**Biaxial strain in the (0001) plane required for a target mean nearest-neighbour distance in Al2PN (P3m1)**

The target is a mean nearest-neighbour distance of 2.0029 Å for Al2PN (P3m1), within 0.0010 Å, and the setting to be found is the biaxial strain in the (0001) plane. All runs use r2SCAN in VASP 6.6.1. The available settings are limited to -4.5, -3, -1.5 and 0 %, and no runs are possible between or beyond them.

Starting at 0 %, the calculation gives 2.0216 Å. With the result too high, the choice of the next setting follows from the fact that stretching a crystal usually moves its atoms apart. Running -3 % gives 2.0034 Å. With this result inside the tolerance, the search for 2.0029 Å is complete after two runs.